Using AM05 in VASP, I searched for the pressure at which KScRu2O6 (P4/mmm) has a lattice parameter c of 7.3957 Å, with a tolerance of 0.0040 Å. It should be said that runs could only be carried out at 0, 3, 6 and 12 GPa, and no intermediate settings were considered.

Starting at 12 GPa gives a value of 7.3356 Å. It is known that pressure usually shortens the lattice parameters. As the result up to this point was too low, this pointed towards 3 GPa, which gave 7.3973 Å. This is close enough to 7.3957 Å to meet the tolerance, and so the search ended. An interpolation between the runs suggests that exactly 7.3957 Å corresponds to about 3.23 GPa.